The task was to find, among 13 crystals that contain selenium, one whose formation energy was -0.125 eV/atom within 0.030 eV/atom. Candidates were calculated one at a time with PBEsol in Quantum ESPRESSO.

Below is the mean atomic mass of each candidate, which was known before the search.

| candidate | structure | mean atomic mass (u) |
|---|---|---|
| ZnIn2Se4 | I-4 | 87.3 |
| Mg2TiGeSe6 | R3 | 64.3 |
| BaZrPb2Se7 | Imma | 108.7 |
| Mg2Zn3SeS4 | R3m | 45.2 |
| Cd5HgSe6 | P-3m1 | 103.0 |
| Hg4Te3Se | Pmm2 | 158.0 |
| CuSbSeO | R3m | 70.1 |
| Pb4TeSe2S | I4/mmm | 143.3 |
| Na3AlSiSe | Ima2 | 33.8 |
| Pb5Se4S | R3m | 138.4 |
| NbAu3Se4 | P-43m | 125.0 |
| CaY2Se4 | P2/m | 76.3 |
| Ga2CdSe4 | I-4 | 81.1 |

The choice was guided by earlier results for crystals that contain selenium: a higher mean atomic mass mostly went with a higher formation energy. The formation energy of Cd5HgSe6, the first candidate, was -0.395 eV/atom. Since the result was too low, we chose NbAu3Se4, with a higher mean atomic mass of 125.0 u. It gave -0.309 eV/atom. The result was below the target, so Pb5Se4S came next, at a higher mean atomic mass of 138.4 u. It gave -0.322 eV/atom. For Pb5Se4S, the value went the wrong way, which showed that the mean atomic mass was not the only factor. We carried on. To bring the value up, we picked Hg4Te3Se, with a higher mean atomic mass of 158.0 u, and obtained -0.133 eV/atom. With this result the crystal was identified, and the search was complete.